Using SevenNet with SevenNet-0+D3(BJ), we calculate the bulk modulus of 13 crystals of three elements, one at a time, looking for a value of 79.31 GPa within 6.00 GPa. Earlier calculations have already provided the formation energy for all the candidates, which are listed here.

```
candidate     structure  formation energy (eV/atom)
Lu4P2O3           P-6m2                     -2.5031
NaTaO2         P6_3/mmc                     -2.3175
ZnCd2O3            Imm2                     -1.1746
GaCuS2             Ama2                     -0.6076
Sc3InO6              Pc                     -3.1268
Ca2NF             P-3m1                     -2.1180
TaGaO4             P2/c                     -2.5141
TiNiGe     half-Heusler                     -0.6933
AlGa4N5             R3m                     -0.7981
Sc6GaN7            Immm                     -1.8619
HgCdTe2              Cm                     -0.2308
Ti5SiN8           F-43m                     -1.4493
Zn4TeSe3           P3m1                     -0.5910
```

Among crystals of three elements, a higher formation energy has mostly gone with a lower bulk modulus in earlier results. This helps us decide which candidate to try. First, TaGaO4 is calculated, giving a bulk modulus of 194.24 GPa. The result is above the target, so we move to a crystal with a higher formation energy. We choose AlGa4N5 (-0.7981 eV/atom), which gives 192.81 GPa. To bring the value down, we pick a crystal with a higher formation energy: HgCdTe2, at -0.2308 eV/atom. This gives 40.27 GPa. From a straight line through the two most recent results, we need a formation energy of about -0.3760 eV/atom. Zn4TeSe3, with -0.5910 eV/atom, is the closest of the remaining candidates and gives 60.06 GPa. Too low. A lower formation energy should help, so TiNiGe is next, with a formation energy of -0.6933 eV/atom. It gives 161.32 GPa. This is too high, so the next candidate should have a higher formation energy: GaCuS2, with -0.6076 eV/atom. It gives 73.08 GPa. Over six runs, no crystal matched. Taking the results and the search rule together, the formation energy of the crystal sought ought to lie between -0.6933 eV/atom and -0.6076 eV/atom. No candidate left untried has a value in that range, so the search ends here. The best result was 73.08 GPa, for GaCuS2.